A Young's modulus of 173.5 GPa, within 10.0 GPa, is sought among 11 crystals that contain titanium. Candidates are calculated one after another with PET-MAD-S 1.6 in UPET. Earlier calculations provide the formation energy of all candidates. They are collected in the table below.

```
candidate           formation energy (eV/atom)
ZrTiPt2Si4 (Pm)                          −0.66
TiCuAgRu (I-4m2)                         −0.11
Hf2TiNbC4 (C2/m)                         −1.01
TiNbMo2 (Heusler)                        −0.09
Ti2TaNbSi8 (Cm)                          −0.48
Sc3TiN4 (Pm-3m)                          −2.15
TiAl2Cu (P4/mmm)                         −0.36
TiZnCu2Se4 (I-42m)                       −0.72
ZrTi2Ta2N5 (R3m)                         −1.58
TiInN2 (P4/mmm)                          −0.70
TiInN2 (P4/nmm)                          −0.82
```

The search was guided by earlier results for crystals that contain titanium. In these, the Young's modulus is mostly lower where the formation energy is higher. Sc3TiN4 is calculated first. Its Young's modulus comes out as 422.6 GPa. This is too high. A crystal with a higher formation energy is next. This is Hf2TiNbC4, with a formation energy of −1.01 eV/atom. It gives 429.3 GPa. Contrary to the rule of thumb, Hf2TiNbC4 gives a result further from the target. The formation energy does not account for everything. The search continues. Since the value exceeds the target, we choose a higher formation energy: TiNbMo2 (−0.09 eV/atom), which gives 108.1 GPa. A straight line through the last two results puts the target at a formation energy of about −0.28 eV/atom. Of the remaining candidates, TiAl2Cu comes nearest, with −0.36 eV/atom. It gives 173.3 GPa. This is the crystal that was looked for. No further crystals were checked.